# Identifying a crystal with the required Fermi velocity from among crystals of the Cu3Au type

This memo sets out a search among 11 crystals of the Cu3Au type for a Fermi velocity of 10.714 ×10⁵ m/s within 0.300 ×10⁵ m/s, calculating one candidate at a time with WC in Quantum ESPRESSO. All structures were first relaxed at the PBEsol level. Each candidate's mean atomic mass is known in advance, as shown here.

```
candidate,mean atomic mass (u)
MgAg3,86.98
CoNi3,58.75
AuPt3,195.55
Fe3Au,91.13
Fe3Ni,56.56
Ni3Si,51.04
Ag3Au,130.15
Al3Rh,45.96
MnNi3,57.75
Cu3Au,96.90
Fe3Pt,90.65
```

Past results for crystals of the Cu3Au type suggest that a higher mean atomic mass mostly means a higher Fermi velocity, and this is used to guide the search.

First candidate: Fe3Ni, giving a Fermi velocity of 2.561 ×10⁵ m/s. The value falls short of the target. We therefore moved to Ag3Au, whose mean atomic mass is higher at 130.15 u, and obtained 10.727 ×10⁵ m/s. The result lies within tolerance of the target of 10.714 ×10⁵ m/s, so the search closes with this crystal.